The target is a mean nearest-neighbour distance of 2.109 Å ± 0.003 Å for GeSnO2 (P4/nmm). The biaxial strain in the (001) plane is varied and each setting is evaluated with r2SCAN+rVV10 in VASP. Calculations are available only at the following settings: -3, -1.5, 0, +1.5 and +3 %.

An initial run at 0 % gives 2.139 Å. It is known that stretching a crystal usually moves its atoms apart. As the value so far is too high, the search moves to −1.5 %, which gives 2.125 Å. Taking the last two results as linear gives about −3.2 % for the target. The nearest available setting is −3 %, with 2.110 Å. With this result inside the tolerance, the search concludes after three runs.